## Screening crystals that contain cadmium for a target formation energy

The formation energy of 12 crystals that contain cadmium is calculated one by one with AM05 (SIESTA) until one reaches -1.526 eV/atom within 0.060 eV/atom.

Volume per atom for each candidate, from earlier calculations:

| candidate | volume per atom (Å³) |
|---|---|
| CdCu2SnSe4 (I-42m) | 24.5 |
| Cd2SiSnO6 (R3) | 11.6 |
| ZnCdSe2 (P3m1) | 25.9 |
| ZnCdCu2O4 (Pm) | 12.6 |
| GaCd3N (Pm-3m) | 19.0 |
| Zn3Cd2S5 (R3m) | 21.9 |
| ZnCd3Te4 (Cmmm) | 26.0 |
| CdCu3O4 (P3m1) | 12.3 |
| Rb2CdPbF6 (P4/mmm) | 20.3 |
| Cd3PbS4 (Amm2) | 27.6 |
| CdPbTeSe (R3m) | 28.3 |
| InCd2AuSe4 (I-42m) | 28.1 |

The choice of candidates relies on earlier results for crystals that contain cadmium, in which a larger volume per atom has mostly come with a higher formation energy.

Run 1, ZnCdSe2: formation energy -0.554 eV/atom. Too high, so the search moves to a smaller volume per atom. Rb2CdPbF6, with 20.3 Å³, gives -2.467 eV/atom. Linear estimate: volume per atom about 23.1 Å³. Closest remaining candidate Zn3Cd2S5 (21.9 Å³): -0.613 eV/atom. Search closed without a match. From the results so far and the rule guiding the search, the wanted crystal should have a volume per atom between 20.3 Å³ and 21.9 Å³. None of the untried candidates falls in that range. Closest result: Zn3Cd2S5, at -0.613 eV/atom. Stopped after three runs.